We wish to determine the thickness of a film with (0001) faces that brings the minimum direct gap of ZnSnO3 (R-3) to 1.702 eV, to within 0.040 eV. The calculations are made in CP2K with PBE+D3(BJ). The crystal structures used here had previously been relaxed with PBE. It should be kept in mind that runs are possible at 4.8, 9.5, 14.3 and 19.1 Å and at no other settings.

Our starting point is 4.8 Å, which gives 2.436 eV.

Since the first run sat at the edge of the available settings and its value was too high, the remaining settings all lie on one side. Of these, 9.5 Å is tried next and gives 1.920 eV.

Since the last step brought us closer without reaching the target, we continue in the same direction to 14.3 Å. The result is 1.677 eV.

The value agrees with the target of 1.702 eV within the tolerance, which concludes the search after three runs.